### A screen of crystals of space group C2 for a chosen minimum direct gap

The question was which of 15 crystals of space group C2 had a minimum direct gap of 1.46 eV, within 0.20 eV. We calculated the minimum direct gap one candidate at a time, with PBE in GPAW. We did not relax the structures here. That had been done earlier with PBEsol.

The mean atomic mass did not need calculating. It was known for all candidates, as follows.

```
candidate,mean atomic mass (u)
LiAl4Ag3O8,35.40
Si2CO6,18.24
MgCdAs2O7,36.23
ZrSi5Ge6,55.62
Sc4N3F3,27.88
MgHgSnSe2S2,80.81
HfSi3O8,32.56
Hf3Si3N8,52.27
LaScSi2O7,32.00
Al6SbAs2P3,43.87
CdSi2SnO7,36.30
LaLuSi2O7,43.82
CdHgSnSe2S2,93.40
BaLaBiCl8,69.89
Cu3PSe2S2,55.46
```

We relied on a trend seen in crystals of space group C2. Where the mean atomic mass was higher, the minimum direct gap was mostly smaller. The next candidate was picked on that basis.

The first candidate was CdHgSnSe2S2. Its minimum direct gap came out as 0.88 eV.

The result was below the target. We chose BaLaBiCl8, whose mean atomic mass was lower at 69.89 u. It gave 3.22 eV.

We drew a straight line through the last two results. It reached the target at a mean atomic mass of about 87.57 u. The closest remaining candidate was MgHgSnSe2S2 (80.81 u). It gave 1.30 eV.

The target was met by MgHgSnSe2S2, at 1.30 eV. That took three runs in all.